We want the volume per atom of HfSnS4 (Cmmm) to come to 23.46 Å³, give or take 0.03 Å³, by changing the biaxial strain in the (001) plane. Each run is a calculation with PBE in CP2K. Only the following settings are available for runs: -2.4, -1.6, -0.8 and 0 %.

We begin at −0.8 % and obtain 23.22 Å³.

The value so far is too low. Since stretching a crystal usually gives it more volume, the next setting should be 0 %. The run at 0 % gives 23.45 Å³. This result is close enough to the target of 23.46 Å³, and we stop here after two runs.